Among 13 crystals of space group P-62m that contain silicon, the one with a formation energy of −0.733 eV/atom, within 0.010 eV/atom, was sought by calculating one candidate after another with PET-OMAD-S in UPET.

Each candidate's mean atomic mass, available before the search, appears in the table below.

```json
[
  {"candidate": "Pd2Si", "mean atomic mass (u)": 80},
  {"candidate": "Pt2Si", "mean atomic mass (u)": 139},
  {"candidate": "Ti6Si2B", "mean atomic mass (u)": 39},
  {"candidate": "Pt6Si2Ge", "mean atomic mass (u)": 144},
  {"candidate": "Ti3Ta3Si2B", "mean atomic mass (u)": 84},
  {"candidate": "Ta6Si2B", "mean atomic mass (u)": 128},
  {"candidate": "Pt6Si2Pb", "mean atomic mass (u)": 159},
  {"candidate": "TaMoSi", "mean atomic mass (u)": 102},
  {"candidate": "NbMoSi", "mean atomic mass (u)": 72},
  {"candidate": "Pt6Si2Sn", "mean atomic mass (u)": 149},
  {"candidate": "HfMoSi", "mean atomic mass (u)": 101},
  {"candidate": "PdPtSi", "mean atomic mass (u)": 110},
  {"candidate": "ScAuSi", "mean atomic mass (u)": 90}
]
```

Earlier results for crystals of space group P-62m that contain silicon show that those with a higher mean atomic mass mostly have a higher formation energy, and this guided the choice of candidates.

The search begins with Pt6Si2Ge, which gives a formation energy of −0.559 eV/atom. To bring the value down, the search moves to a lower mean atomic mass and takes ScAuSi (90 u), which gives −0.839 eV/atom. Drawing a straight line through the last two points gives a mean atomic mass of roughly 110 u for the target, and the nearest remaining candidate, PdPtSi (110 u), yields −0.772 eV/atom. A straight line through the last two results puts the target at a mean atomic mass of about 122 u. Of the candidates left, Ta6Si2B comes nearest, at 128 u, and it gives −0.563 eV/atom. No untried candidate lies in the range where the search now points. The results so far, read together with the guiding rule, indicate a mean atomic mass between 110 u and 128 u for the wanted crystal, and every candidate not yet computed lies outside it. The search therefore concludes here, with PdPtSi at −0.772 eV/atom as the closest result.